The volume per atom of Al2InSb3 (Cm) should come to 31.400 Å³ (tolerance 0.030 Å³). The strain along [001] under uniaxial stress is varied, and each setting is calculated with PET-OMAD-S in UPET. Runs can be done only at 0, +1.5, +3 and +4.5 %.

First run at +1.5 %: 31.028 Å³. Stretching a crystal usually gives it more volume. With the value too low, that points to +3 % as the next setting. Result: 31.230 Å³. On a linear estimate the target lies at about +4.3 %. The closest setting that can be run is +4.5 %: 31.413 Å³. This meets the target of 31.400 Å³. Search ends.